The question addressed here is what pressure gives Ba2MgI2Cl4 (I4/mmm) an effective hole mass of 1.11 mₑ, to within 0.01 mₑ. Each step is a calculation with PBEsol, carried out in VASP. The available settings are limited to 0, 0.5, 1, 1.5 and 2 GPa.

The search begins at 0 GPa, which yields 1.28 mₑ. The first run used a setting at one end of the available range, and its value was too high. Only settings on one side therefore remain, and the next is 0.5 GPa, which gives 1.23 mₑ. On a straight-line estimate the target falls at about 1.70 GPa, so the next run is at the nearest setting, 1.5 GPa. It gives 1.15 mₑ. The last two runs, joined by a straight line, point to about 2.00 GPa. Taking the nearest available setting, 2 GPa, gives 1.10 mₑ. As this is close enough to the target of 1.11 mₑ, no further runs were needed.